### What pressure brings the mean nearest-neighbour distance of KBiO2 (R-3m) to a target value

At what pressure does KBiO2 (R-3m) get a mean nearest-neighbour distance of 2.504 Å, within 0.005 Å? Calculations with PBE in VASP 6.6.1 answer that. As for the grid, it covers 0, 5, 10 and 15 GPa and nothing in between, since no other settings could be run.

A first run at 0 GPa yields 2.546 Å. Given that pressure usually brings the atoms closer together and that the result is too high, 10 GPa is next. That run returned 2.467 Å.

A straight line through the last two runs reaches the target at about 5.3 GPa. The nearest available setting is 5 GPa, which gives 2.501 Å. With that, the target is met within tolerance and no further runs are needed.